**Locating a prescribed electron affinity among films with (11-20) faces**

A search was undertaken among 11 films with (11-20) faces for an electron affinity of 4.15 eV, within 0.04 eV. Candidates are treated individually, with PBEsol in CP2K. Prior to these calculations, the crystal structures had been relaxed with PBE. The band gap of each candidate is known from earlier calculations and is listed below.

```
candidate	crystal structure	film	band gap (eV)
AlAgO2(11-20)	R-3m	8.7 Å	1.31
CdHgTeS(11-20)	P3m1	4.5 Å	1.88
AlGa4Sb5(11-20)	R3m	8.8 Å	0.56
Al2TeC(11-20)	R3m	7.3 Å	0.77
Ga3AlN4(11-20)	P3m1	8.0 Å	1.74
HgCdTe2(11-20)	R3m	4.7 Å	1.58
YAlO3(11-20)	R-3c	8.0 Å	3.79
AlN(11-20)	wurtzite	11.0 Å	2.90
GePb3C2(11-20)	P3m1	4.0 Å	0.51
TaGaC2(11-20)	R3m	3.4 Å	0.81
AlIn4P5(11-20)	R3m	8.3 Å	1.41
```

Among films with (11-20) faces, earlier results indicate that a larger band gap mostly goes with a smaller electron affinity. The selection of candidates is guided accordingly.

The search started from YAlO3(11-20), for which the calculated electron affinity is 2.68 eV. The result lies below the target. Accordingly, TaGaC2(11-20) was selected, whose band gap of 0.81 eV is smaller. Its calculation yielded 3.42 eV. As the value is too low, the search moved to a smaller band gap, taking GePb3C2(11-20) (0.51 eV). The outcome was 4.15 eV. This identifies the crystal sought, and no further candidates need to be examined.